## Choosing from crystals that contain tin by volume per atom

I looked for a crystal among 12 crystals that contain tin with a volume per atom of 20.6 Å³ within 0.7 Å³, calculating one candidate at a time with PBE+U in VASP.

Each candidate's mean atomic mass is known beforehand and listed here.

| candidate | mean atomic mass (u) |
|---|---|
| Eu3Ir4Sn4 (I-43m) | 154.51 |
| FePtSn2O6 (Cmmm) | 58.43 |
| Li4Cr5Sn3O16 (Cm) | 32.14 |
| RbCoSn3O8 (Cm) | 48.35 |
| Eu2SnO4 (P4_2/ncm) | 69.52 |
| CaNi3Sn4O12 (Im-3) | 44.15 |
| Eu3Ag8Sn3 (Pnnm) | 119.64 |
| K10EuSn12 (I-43m) | 85.54 |
| Gd2Co3Sn5 (Ibam) | 108.48 |
| EuHgSnSe4 (Ama2) | 112.45 |
| GdCoSn4 (Pmma) | 115.17 |
| Fe2SnBiO6 (R3) | 53.54 |

Among crystals that contain tin, a higher mean atomic mass has mostly gone with a larger volume per atom in earlier results. That guided the choice here. The search begins with Eu3Ag8Sn3, whose volume per atom is 24.1 Å³. Since the value is too high, the next choice is Gd2Co3Sn5, whose mean atomic mass is lower at 108.48 u. The result is 20.7 Å³. The target is met by Gd2Co3Sn5, with 20.7 Å³, after two runs in total.